# Search over share of Sb replaced by As for a target lattice parameter a in AlGaInSb3 (Imm2)

We look for the share of Sb replaced by As that gives AlGaInSb3 (Imm2) a lattice parameter a of 4.4700 Å, to within 0.0200 Å, using MACE-MPA-0 in MACE. The setup allows runs at 0, 33.3, 66.7, 83.3 and 100 % and at no other settings.

First run at 33.3 %: 4.3666 Å. Too low so far, and the direction is unclear from a single run. We add a run at 66.7 %: 4.2708 Å. The last change takes us further off. A run at 0 %, on the other side, yields 4.4751 Å. That lies close enough to 4.4700 Å, and the search ends after three runs. An interpolation between the runs puts an exact 4.4700 Å near 1.6 %.